## A search among films that contain platinum for a chosen surface energy

Calculations with MEAM in LAMMPS were made one candidate at a time to find which of 12 films that contain platinum had a surface energy of 1.31 J/m², with a tolerance of 0.06 J/m².

Previous calculations supplied the mean nearest-neighbour distance of all candidates, which are set out in the following table.

| candidate | crystal structure | film | mean nearest-neighbour distance (Å) |
|---|---|---|---|
| Cu6Pt(100) | C2/m | 8.6 Å | 2.4878 |
| Al3Pt2(10-10) | P-3m1 | 11.0 Å | 2.5378 |
| VPt2(010) | Immm | 9.5 Å | 2.6789 |
| CoPt(110) | P4/mmm | 5.7 Å | 2.6148 |
| Cu5Pt(010) | Cmmm | 21.5 Å | 2.5607 |
| FePt3(111) | Cu3Au type | 6.7 Å | 2.7066 |
| CoPt3(111) | Cu3Au type | 8.8 Å | 2.6682 |
| Cu3Pt(010) | C2/m | 6.8 Å | 2.5047 |
| FePt(11-20) | R-3m | 5.4 Å | 2.5725 |
| Fe3Pt(111) | Cu3Au type | 6.5 Å | 2.5786 |
| NiPt3(111) | Cu3Au type | 9.0 Å | 2.6704 |
| Pt2Mo(001) | Immm | 4.2 Å | 2.7682 |

Among films that contain platinum, a larger mean nearest-neighbour distance had mostly gone with a higher surface energy in earlier results. The choice of candidates followed this trend.

Starting with Pt2Mo(001), the calculation gave 2.89 J/m². This was too high, so a crystal with a smaller mean nearest-neighbour distance was taken next: Al3Pt2(10-10), whose mean nearest-neighbour distance was 2.5378 Å. It gave 1.55 J/m². A straight line through the two most recent results met the target at a mean nearest-neighbour distance of about 2.4965 Å. Since Cu3Pt(010) came nearest with 2.5047 Å, it was taken next and gave 1.70 J/m². Against expectation, the result for Cu3Pt(010) lay further from the target, showing that the mean nearest-neighbour distance was not all that counted. Further candidates followed. As the value was above the target, Cu6Pt(100) was calculated next, having a smaller mean nearest-neighbour distance, 2.4878 Å. It gave 1.27 J/m². With this, the crystal in question had been found, and the search concluded.